### Finding the strain along [11-20] under uniaxial stress that gives CdPbTeSe (R3m) a chosen minimum direct gap

Using mBJ in VASP 6.6.1, I searched for the strain along [11-20] under uniaxial stress at which CdPbTeSe (R3m) has a minimum direct gap of 1.408 eV, with a tolerance of 0.003 eV. The geometries come from an earlier relaxation with r2SCAN. Only a fixed set of settings was available for the calculations, namely -3, -1.5, 0, +1.5 and +3 %, so the answer has to be one of these.

The first run, at -1.5 %, gives 1.461 eV. The value is above the target, but with only one result the direction is unclear, so I tried -3 % next, which gives 1.494 eV. A linear estimate from the last two runs puts the target at roughly +0.9 %, so the next run was at +1.5 %, the closest setting available. It gives 1.414 eV. The last step went the right way but not far enough, so the next run was further on, at +3 %. It gives 1.407 eV. As this falls within the tolerance, no further runs were needed. If the runs are interpolated, a value of exactly 1.408 eV would occur at roughly +2.79 %.